Screening crystals that contain indium for a chosen minimum direct gap

Among 16 crystals that contain indium, one with a minimum direct gap of 0.29 eV, within 0.06 eV, is sought. Candidates are calculated one at a time with WC in FLEUR. Relaxation of the structures was done separately, with r2SCAN.

Known values of mean atomic mass for the candidates:

| candidate | structure | mean atomic mass (u) |
|---|---|---|
| Sc2InN3 | I4/mmm | 41 |
| ScInN2 | P4/mmm | 47 |
| ScAl2InN4 | P2/m | 34 |
| InBN2 | P-4m2 | 38 |
| Sc2AlInO6 | R3 | 33 |
| ScIn5N6 | P31m | 59 |
| Sc2Al2InN5 | C2/m | 33 |
| ScInN2 | P4/nmm | 47 |
| Sc4InN5 | R-3m | 36 |
| ZrInAu | half-Heusler | 134 |
| Sc2GaIn2N5 | R3m | 46 |
| In2O3 | C2/m | 56 |
| Sc2AlInN4 | Cmmm | 36 |
| GaIn3Cd2O8 | R-3m | 55 |
| Y2In3N5 | Immm | 59 |
| GaInS3 | R3c | 56 |

For crystals that contain indium, earlier results link a higher mean atomic mass to lower values of minimum direct gap in most cases, which guides the choice of candidate.

1. The first result, for InBN2, is 0.77 eV.
2. The value is too high, so ScInN2 (P4/mmm) is tried next for its higher mean atomic mass of 47 u. It gives 0.75 eV.
3. This is more than the target, which points toward a higher mean atomic mass. Y2In3N5, with 59 u, gives 0.31 eV.

That meets the target of 0.29 eV, and the search stops after three runs.